Goal: a volume per atom of 20.590 Å³ for RbZn4As3 (P4/mmm), within 0.008 Å³, by choice of strain along [110] under uniaxial stress. The runs are done with PBEsol+D3(BJ) in VASP. The calculations can be set up for the following settings and no others: -1.6, -0.8, 0, +0.8 and +1.6 %.

At 0 %, the first calculation yields 20.549 Å³. It is known that stretching a crystal usually gives it more volume. The value so far is too low, so the next run uses +0.8 %, with a result of 20.594 Å³. The result lies within the tolerance, and the target of 20.590 Å³ is met after two runs. Interpolated between the runs, 20.590 Å³ corresponds to about +0.729 %.